Target: a density of 6.276 g/cm³ for CdCu2SnSe4 (I-42m), within 0.020 g/cm³. The pressure is varied. Runs use LDA in CP2K 2026.2. Runs are available only at 0, 1, 2 and 4 GPa.

Starting at 0 GPa gives 5.959 g/cm³. The value is too low, and pressure raises the density. So 1 GPa comes next. It gives 6.045 g/cm³. A linear estimate from the last two runs puts the target at about 3.7 GPa. The next run is at 4 GPa, the nearest setting. Result: 6.279 g/cm³. This is within the tolerance. The search ends.